For WMo2S6 (single layer), the biaxial strain in its plane is changed until the minimum direct gap is 1.320 eV, within 0.030 eV. All runs are done with RPBE+SOC in GPAW 26.7.0. These calculations start from structures relaxed with a different method, PBE. Only the values 0, +1.2, +2.4 and +3.6 % can be sampled in the calculations.

The first run, at 0 %, gives 1.470 eV. Run one used the outermost setting, and the value came out too high. The remaining settings are all on one side. The search moved to +2.4 %. This run gave 1.083 eV. From a straight line through the last two points, the target lies at about +0.9 %. The run at +1.2 % gives 1.333 eV. The value is within the tolerance. No further runs are needed. The search took three runs.